## Pressure needed for a given minimum direct gap in Al4GaIn3O12 (R3)

For Al4GaIn3O12 (R3), the pressure is sought at which the minimum direct gap comes to 3.003 eV (within 0.020 eV). The runs use revPBE in GPAW. All calculations use structures relaxed earlier with PBEsol. Runs are possible only at the following settings: 0, 5, 10 and 20 GPa.

The search starts at 10 GPa, which gives 3.095 eV. This is too high, and one run does not show which way to go. A second run at 5 GPa gives 2.994 eV. That is within the tolerance. The search stops here, after two runs. By interpolation, the setting for exactly 3.003 eV is about 5.45 GPa.